## Finding a crystal with a chosen maximum zone-centre phonon frequency without LO shift among crystals that contain ruthenium

The task is to find, among 10 crystals that contain ruthenium, one whose maximum zone-centre phonon frequency without LO shift is 816 cm⁻¹ to within 10 cm⁻¹. Each candidate is calculated in turn with PBEsol in Quantum ESPRESSO 7.5.

The following table gives the mean nearest-neighbour distance for each candidate, as obtained in earlier calculations.

<table>
<tr><th>candidate</th><th>structure</th><th>mean nearest-neighbour distance (Å)</th></tr>
<tr><td>Ga2IrRu</td><td>Heusler</td><td>2.60</td></tr>
<tr><td>RuGe</td><td>CsCl type</td><td>2.60</td></tr>
<tr><td>RuP4</td><td>P2_1/c</td><td>2.21</td></tr>
<tr><td>HfPtRuSi2</td><td>I-4m2</td><td>2.45</td></tr>
<tr><td>RuWSi</td><td>half-Heusler</td><td>2.50</td></tr>
<tr><td>Sr2ScRuO6</td><td>Fm-3m</td><td>2.12</td></tr>
<tr><td>PtRu2</td><td>Immm</td><td>2.64</td></tr>
<tr><td>Li2AlRu</td><td>F-43m</td><td>2.57</td></tr>
<tr><td>HfNiRuSi2</td><td>I-4m2</td><td>2.42</td></tr>
<tr><td>TiNbRu2</td><td>Heusler</td><td>2.68</td></tr>
</table>

The search is guided by a trend seen in earlier results for crystals that contain ruthenium, where a larger mean nearest-neighbour distance mostly goes with a lower maximum zone-centre phonon frequency without LO shift.

The first candidate is RuGe, and its maximum zone-centre phonon frequency without LO shift comes out as 167 cm⁻¹. Since we are below the target, we move to a smaller mean nearest-neighbour distance. The candidate is Sr2ScRuO6 (2.12 Å), and it gives 821 cm⁻¹. This crystal is the one we were looking for, since its result lies within the tolerance of the target.